Crystals of space group Cm that contain phosphorus: screening by band gap

The aim is a band gap of 0.947 eV, within 0.060 eV, among 11 crystals of space group Cm that contain phosphorus. Each candidate gets its own HSE06@PBE calculation in GPAW. No relaxation was part of these runs. The structures had already been relaxed with r2SCAN. For guidance, the table gives the known mean atomic mass of every candidate.

```
candidate    mean atomic mass (u)
Ga5InP6                        54
Al4Ga2AsP5                     40
Al2In3As3P2                    69
Ga3As2P                        65
Ga3AsP2                        58
AlInSbP                        74
Ga2InSbAsP                     80
Al6Sb3AsP2                     55
Al2InAsP2                      51
B6PN5                          14
Al4As2PN                       38
```

Within crystals of space group Cm that contain phosphorus, earlier results mostly pair a higher mean atomic mass with a smaller band gap. The selection follows this. Al2In3As3P2 is calculated first and gives 1.535 eV. The result lies above the target, so the search moves to a higher mean atomic mass. Ga2InSbAsP, at 80 u, gives 0.802 eV. The linear estimate from the last two results is a mean atomic mass of about 78 u. Of the crystals left, AlInSbP, at 74 u, is nearest, and it gives 0.952 eV. Close enough to 0.947 eV. This crystal is the one, found after three runs.